Using PBE+D3(BJ) in Quantum ESPRESSO 7.5, we searched for the thickness of a film with (110) faces at which the band gap of CdO (zinc blende) came to 0.34 eV, within 0.04 eV. The crystal structures used here had been relaxed beforehand with PBE. Calculations could be done only for the settings 3.6, 7.3, 10.9 and 14.6 Å, and no values between or beyond these were available.

The first run, at 10.9 Å, gave 0.47 eV. The value was above the target. Since one run could not show the direction, a second run was made at 7.3 Å, which gave 0.65 eV. Since the last step went in the wrong direction, the next run was made on the other side, at 14.6 Å, and gave 0.35 eV. This met the target of 0.34 eV within the tolerance, so the search was complete.